Finding a crystal with a chosen shear modulus among crystals of space group I4/mmm

Which of 11 crystals of space group I4/mmm has a shear modulus of 34 GPa, within 5 GPa? To find out, I calculated the shear modulus with PET-OMAD-S in UPET 0.3.1 for one candidate after another.

From earlier calculations I already have the mean nearest-neighbour distance of every candidate. They are listed here:

| candidate | mean nearest-neighbour distance (Å) |
|---|---|
| Zr2HfC3 | 2.3153 |
| Lu3InN4 | 2.3148 |
| SrAg2Ge2 | 2.7088 |
| Ta2AgRu | 2.8148 |
| V2Ga | 2.5526 |
| ZrPd2Si2 | 2.4651 |
| SrRh2P2 | 2.5146 |
| Ta3W2C5 | 2.1826 |
| ZrTa2C3 | 2.2181 |
| Hf2TiN3 | 2.1645 |
| BaFe2P2 | 2.4030 |

In my earlier results for crystals of space group I4/mmm, those with a larger mean nearest-neighbour distance mostly have a lower shear modulus. I used this to guide the choice, but only within crystals of space group I4/mmm.

The search began with Hf2TiN3, which gave a shear modulus of 157 GPa.

The value lies above the target, so I went on to SrAg2Ge2, whose mean nearest-neighbour distance is larger (2.7088 Å). It gave 33 GPa.

Since this result is within the tolerance, I stopped here. This is the crystal the search was for.